**The biaxial strain in the (010) plane at which SnSiO4 (P2) reaches a target minimum direct gap**

We look for the biaxial strain in the (010) plane that brings the minimum direct gap of SnSiO4 (P2) to 2.10 eV within 0.01 eV, using PBEsol in VASP 6.6.1. Runs are possible at 0, +0.8, +1.6 and +2.4 %, and at no other setting.

A first run at 0 % returns 2.18 eV. The run at the extreme setting returns a value above the target. This leaves settings on one side only, and the next candidate there is +0.8 %. It yields 2.14 eV.

A straight line through the last two runs reaches the target at about +1.60 %. The nearest available setting, +1.6 %, gives 2.10 eV. This matches the target 2.10 eV within the tolerance, so no further run is needed. The search uses three runs.